The strain along [110] under uniaxial stress at which the mean nearest-neighbour distance of RhO2 (rutile) attains 1.9482 Å, within 0.0006 Å, was located by means of PBEsol calculations in VASP 6.6.1. Runs are available at 0, +0.75, +1.5 and +2.25 % and at no other settings.

The search started at 0 %, where the value obtained was 1.9386 Å.

The current result was too low, and given that stretching a crystal usually moves its atoms apart, the appropriate next setting was +1.5 %. This run returned 1.9482 Å.

With this value inside the tolerance, the search was concluded.